We want the biaxial strain in the (0001) plane at which Zn3SeS2 (P3m1) has a band gap of 2.572 eV. A deviation of up to 0.004 eV is acceptable. The calculations use GLLB-SC in GPAW. Before these calculations, all structures had been relaxed with r2SCAN. The allowed settings are 0, +1.5, +3 and +4.5 %, and no others.

A first calculation at +3 % yields 2.532 eV. That is too low. A single point does not show the trend. A run at +1.5 % gives 2.573 eV. This lies within the tolerance, so we are done. The exact target of 2.572 eV would correspond, by interpolation, to about +1.54 %.